Finding the biaxial strain in the (111) plane that gives Fe3RhN (Pm-3m) the wanted maximum atomic spin moment

At which biaxial strain in the (111) plane does Fe3RhN (Pm-3m) have a maximum atomic spin moment of 1.672 μB? We accept a deviation of 0.010 μB. The calculations use LDA in GPAW 26.7.0. Pick the setting from this list: -1.6, -0.8, 0 and +1.6 %. Other values cannot be run.

We start at 0 %. The result is 1.806 μB. Too high. With only one run, the direction is unknown. So we try -0.8 % next and get 1.742 μB. A straight line through the last two points crosses the target near -1.68 %. The closest setting we can run is -1.6 %. It gives 1.673 μB. This lies within the tolerance. The search took three runs.